The aim was a density of 6.204 g/cm³ for PbS2 (I4/mcm), with a tolerance of 0.005 g/cm³, reached by varying the biaxial strain in the (100) plane. All runs were done in SevenNet at the SevenNet-l3i5 level. Runs were available for -1, -0.5, 0, +0.5 and +1 %, and only for these.

A first run was made at 0 %. It gave 6.190 g/cm³.

-1 % was run next and gave 6.240 g/cm³. It lay on the side indicated by physics, since stretching a crystal usually lowers its density and the value so far had been too low.

A straight line through the last two runs reached the target at about -0.28 %. The nearest available setting was -0.5 %, which gave 6.215 g/cm³.

The closest result was 6.215 g/cm³, obtained with -0.5 %. No setting fell within the tolerance: the neighbouring settings -0.5 % and 0 % gave results on either side of 6.204 g/cm³, and a straight line between them reached it at about -0.28 %.